**Finding the thickness of a hydrogen-capped film with (10-10) faces that gives Ge3Sn (P-3m1) a chosen electron affinity**

Using PBE in VASP 6.6.1, we search for the thickness of a hydrogen-capped film with (10-10) faces at which the electron affinity of Ge3Sn (P-3m1) comes to 4.044 eV, allowing a deviation of 0.020 eV. Before these calculations, we relax the crystal structures with PBEsol. We can run the calculation only at 3.6, 7.2, 10.8 and 14.4 Å.

At 7.2 Å, the starting point, the calculation yields 3.782 eV. The result lies below the target. Since a single run does not show the direction, we try 3.6 Å next and obtain 3.599 eV.

The last step goes the wrong way, so we turn to 14.4 Å, on the other side. It gives 4.051 eV. This lies within the tolerance, and the search ends after three runs.

The runs discussed so far are summarised in the following table, in chronological order.

<table>
<tr><th>thickness (Å)</th><th>electron affinity (eV)</th></tr>
<tr><td>7.2</td><td>3.782</td></tr>
<tr><td>3.6</td><td>3.599</td></tr>
<tr><td>14.4</td><td>4.051</td></tr>
</table>